Problem: from 8 crystals with the half-Heusler structure that contain antimony, find a crystal with a transverse speed of sound of 2.2 km/s (tolerance 0.1 km/s). The transverse speed of sound is computed with PBEsol in CP2K 2026.2 for one candidate at a time.

For all candidates the mean atomic mass is known in advance:

| candidate | mean atomic mass (u) |
|---|---|
| VRuSb | 91.3 |
| VNiSb | 77.1 |
| NbFeSb | 90.2 |
| ScNiSb | 75.1 |
| VFeSb | 76.2 |
| LuNiSb | 118.5 |
| LuPdSb | 134.4 |
| TaFeSb | 119.5 |

For crystals with the half-Heusler structure that contain antimony, earlier results suggest that a higher mean atomic mass usually comes with a lower transverse speed of sound, so the choice follows that trend.

1. The calculation for VFeSb, the first candidate, gives a transverse speed of sound of 2.7 km/s.
2. The result is above the target. The next candidate should have a higher mean atomic mass, and TaFeSb (mean atomic mass 119.5 u) gives 2.8 km/s.
3. The result for TaFeSb moved away from the target, contrary to the rule of thumb. The mean atomic mass is therefore not all that determines the result. The search continues. A candidate with a higher mean atomic mass should bring the value down. The next one is LuPdSb, whose mean atomic mass is 134.4 u, and it gives 2.2 km/s.

Its result lies within the tolerance, so this is the crystal that was looked for.